We seek, among 12 crystals that contain silver, one with a volume per atom of 13.360 Å³ (tolerance 0.600 Å³). Candidates are calculated one by one with PBE+D3(BJ) in VASP 6.6.1. Each candidate's mean atomic mass is already available and is listed here.

| candidate | mean atomic mass (u) |
|---|---|
| AgAuIBr (P3m1) | 128 |
| GaAgBr4 (C2/m) | 83 |
| AgAsBr4 (C2/m) | 84 |
| AgSbTeO (P3m1) | 93 |
| CuAgF2 (P4/mmm) | 52 |
| AgSbBr2F2 (Pmn2_1) | 71 |
| TaAgP2Se6 (C2) | 82 |
| GaAgTeSe (P-6m2) | 96 |
| Ag2SO4 (Fddd) | 45 |
| In2AgAu2 (P3m1) | 146 |
| AgAsBr4 (R-3m) | 84 |
| InAgH4O4 (P2/m) | 29 |

For crystals that contain silver, earlier results show the volume per atom is mostly larger where the mean atomic mass is higher. That points the way. We begin with AgAuIBr, which gives 28.441 Å³. The result is too high, so a crystal with a lower mean atomic mass comes next: Ag2SO4, with a mean atomic mass of 45 u. It gives 13.814 Å³. We have found the crystal matching 13.360 Å³, after two runs.